Target: a band gap of 3.691 eV for LiNbO3 (R-3), within 0.009 eV. Parameter: thickness of a film with (10-11) faces. Method: PBE in VASP 6.6.1. Permitted settings for the runs: 4.3, 8.7, 13 and 17.3 Å.

The first run, at 8.7 Å, gives 3.661 eV. As the value is too low and one run gives no direction, a second calculation is performed at 13 Å, with the result 3.685 eV. The deviation from the target is within the tolerance, which ends the search.